# Identification of a crystal with a given band gap among films that contain chlorine

Among 14 films that contain chlorine, we seek a crystal whose band gap equals 1.5 eV to within 0.2 eV. Candidates are calculated one after the other with PBEsol, using GPAW 26.7.0. Earlier calculations provide the mean nearest-neighbour distance for all candidates. These values are collected below.

| candidate | crystal structure | film | mean nearest-neighbour distance (Å) |
|---|---|---|---|
| LiAgCl2(11-20) | R3m | 6.0 Å | 2.358 |
| Ba2PCl(11-20) | R-3m | 9.2 Å | 3.043 |
| LiInAsCl(11-20) | R3m | 8.4 Å | 2.456 |
| KNaCl2(110) | – | 9 Å, Na at the surface | 2.835 |
| Rb2SbCl6(111) | Fm-3m | 5.8 Å | 2.702 |
| Si3GeCl(010) | – | 13 Å, H-capped, Cl at the surface | 2.259 |
| Rb2TiCl6(111) | Fm-3m | 5.7 Å | 2.564 |
| LiCl(110) | rock salt | 5.4 Å | 2.473 |
| Bi4PClO4(010) | C2/m | 3.8 Å | 2.236 |
| ZnCdNCl(11-20) | R3m | 6.9 Å | 2.065 |
| Sr2ICl3(010) | – | 13 Å, I at the surface | 2.907 |
| Rb2CdCl4(100) | I4/mmm | 5.2 Å | 2.737 |
| CuCl(110) | zinc blende | 3.8 Å | 2.210 |
| KCl(001) | rock salt | 18.7 Å | 3.103 |

The selection relies on a trend found earlier for films that contain chlorine: a larger mean nearest-neighbour distance mostly accompanies a larger band gap. KCl(001) is calculated first and gives 5.1 eV. The result exceeds the target. The next candidate is therefore LiInAsCl(11-20), whose mean nearest-neighbour distance is smaller at 2.456 Å. Its result is 1.6 eV. The crystal sought has thereby been found, after two runs in total.